We search 10 crystals of space group R32 for one with a band gap of 0.438 eV, within 0.100 eV, computing candidates one by one with PBE in CP2K 2026.2. Structural relaxation was done separately, with PBEsol.

For guidance, the known mean atomic mass of every candidate is listed here.

```
candidate	mean atomic mass (u)
Pd6TeSe5	97
CsLiBi2O6	65
ZnSiO3	28
SrZrGa2O6	41
Ni3S2	48
BaHfAl2O6	47
CrBiO3	62
AlInO3	38
CrMo2N3	48
RbLiNb2O6	37
```

For crystals of space group R32, earlier results mostly pair a higher mean atomic mass with a smaller band gap. Candidates are picked with this in mind.

The first candidate is ZnSiO3, with a band gap of 3.220 eV.

Above target, so we choose a higher mean atomic mass. CsLiBi2O6 (65 u) gives 0.000 eV.

The linear estimate from the last two results is a mean atomic mass of about 60 u. CrBiO3, with 62 u, is nearest among those left and gives 0.374 eV.

That matches the target of 0.438 eV, and the search among crystals stops here.